Crystals of space group Imm2 screened for a given minimum direct gap

Which of 11 crystals of space group Imm2 has a minimum direct gap of 0.7 eV, within 0.1 eV? Candidates were calculated one at a time with PBEsol in the unnamed code. Each candidate's mean nearest-neighbour distance, known from previous calculations, is shown in the table below.

\begin{tabular}{lr}
\hline
candidate & mean nearest-neighbour distance (Å) \\
\hline
MgZnHgTe3 & 2.718 \\
Al2GaAsP2 & 2.385 \\
Mg2CdWO6 & 1.923 \\
SrHfGa2O6 & 1.999 \\
AlIn2As3 & 2.514 \\
Be4HgSe4S & 2.236 \\
AlIn2N3 & 1.981 \\
AlIn2P3 & 2.424 \\
Ga2Se3 & 2.383 \\
AlIn2Sb3 & 2.716 \\
Mg2Zn2CdSe5 & 2.515 \\
\hline
\end{tabular}

The candidates were ordered using earlier results for crystals of space group Imm2: in those, a larger mean nearest-neighbour distance mostly meant a smaller minimum direct gap. Be4HgSe4S came first and gave a minimum direct gap of 1.6 eV. Too high, so the search moved to a larger mean nearest-neighbour distance, choosing Mg2Zn2CdSe5 at 2.515 Å. It gave 1.4 eV. This was too high, so a crystal with a larger mean nearest-neighbour distance came next: MgZnHgTe3, whose mean nearest-neighbour distance was 2.718 Å. It gave 0.7 eV. This crystal met the target within the tolerance, so the search ended here.